For Cu3AgO2 (Cmce), runs with r2SCAN in VASP 6.6.1 search for the biaxial strain in the (001) plane that brings the minimum direct gap to 0.762 eV, within 0.006 eV. Runs are possible only at -2, -1, 0, +1 and +2 %.

The search begins at 0 %, with a result of 0.703 eV. Since the value is too low and a single run cannot tell the direction, +1 % is tried next, giving 0.732 eV. Following a straight line through the last two runs leads to about +2.0 %. At +2 %, nearest to that, the result is 0.762 eV. This falls within the tolerance, so the search for 0.762 eV ends with three runs.